Which of 14 films that contain oxygen has an ionisation energy of 4.42 eV, within 0.10 eV? We calculate the ionisation energy for one candidate at a time, with PBEsol+D3(BJ) in SIESTA 5.4.2.

Each candidate's band gap is known from earlier calculations and is shown below.

```
candidate         crystal structure                    film  band gap (eV)
MgO(110)                  rock salt                   6.0 Å           1.95
CaSO4(110)                    F-43m                   6.0 Å           5.40
Mg4ZnO5(001)                   Immm                   7.4 Å           1.53
In2O3(0001)                    R-3c                   4.8 Å           1.32
ZnCdO2(100)                  Pmn2_1                   8.5 Å           0.84
LaGaO3(100)                       –   8 Å, O at the surface           2.54
MgZnO2(11-20)                  P3m1                   8.2 Å           2.24
La3Ga3Se2O7(100)                  –  8 Å, Se at the surface           0.94
ZnO(10-10)                 wurtzite                  11.2 Å           1.10
Si3GeO8(100)                   Cmmm                   9.1 Å           2.74
LaOF(0001)                     R-3m                  20.1 Å           4.10
KClO3(010)                   P2_1/m                  11.2 Å           4.63
LuOF(0001)                     R-3m                  18.6 Å           4.67
La3Ga3S2O7(100)                   –   8 Å, S at the surface           1.56
```

For films that contain oxygen, earlier results suggest that the ionisation energy is mostly higher when the band gap is larger. We let this guide the search. Starting with LuOF(0001), we get an ionisation energy of 6.49 eV. The result is above the target, so we move to a smaller band gap. The crystal Mg4ZnO5(001), at 1.53 eV, gives 4.23 eV. Draw a straight line through the last two results: it reaches the target at a band gap of about 1.79 eV. Among those left, MgO(110) with 1.95 eV is nearest. Its result is 4.44 eV. This crystal meets the target within the tolerance, and the search ends after three runs.